The aim is to find, among 8 films with (110) faces, one with an ionisation energy of 4.66 eV, within 0.03 eV. Candidates are calculated one by one with PBEsol in GPAW.

Earlier calculations give the band gap of each candidate:

| candidate | crystal structure | film | band gap (eV) |
|---|---|---|---|
| SiTe2(110) | I-42d | 11.1 Å | 0.956 |
| InN(110) | zinc blende | 3.5 Å | 1.160 |
| MgGeP2(110) | I-42d | 8.2 Å | 1.008 |
| AlSb(110) | zinc blende | 15.2 Å | 0.473 |
| MgSiP2(110) | I-42d | 16.2 Å | 1.129 |
| In3As2P(110) | C222_1 | 17.1 Å | 0.825 |
| Pb3Te2Se(110) | I4/mmm | 9.5 Å | 0.608 |
| BaTiS4(110) | C2/c | 12.7 Å | 1.270 |

Among films with (110) faces, earlier results link a larger band gap to a higher ionisation energy in most cases. The search uses this. The first candidate is Pb3Te2Se(110), with an ionisation energy of 4.46 eV. Below the target. Next is SiTe2(110), whose band gap is larger at 0.956 eV, giving 5.46 eV. Above the target. Next is In3As2P(110), whose band gap is smaller at 0.825 eV, giving 4.89 eV. The search ends without a match. The results so far and the rule that guided the search indicate that the wanted crystal should have a band gap between 0.608 eV and 0.825 eV, but no untried candidate falls in that range. The closest result was that of Pb3Te2Se(110), at 4.46 eV.